## FeReAs (P-62m): the pressure required for a given volume per atom

The pressure at which the volume per atom of FeReAs (P-62m) reaches 12.70 Å³, within 0.02 Å³, was determined by calculations with PBE in the unnamed code. Calculations are restricted to the settings 0, 2.5, 5, 7.5 and 10 GPa, and no others can be run.

The first run, at 0 GPa, gave 13.19 Å³. Because the result so far was too high and pressure lowers the volume per atom, 5 GPa was chosen next. It gave 12.94 Å³.

A linear estimate from the last two runs puts the target at about 9.8 GPa, so the nearest setting available, 10 GPa, was used next. It gave 12.71 Å³. The target is met at 10 GPa, where 12.71 Å³ was obtained. Three runs were needed in all.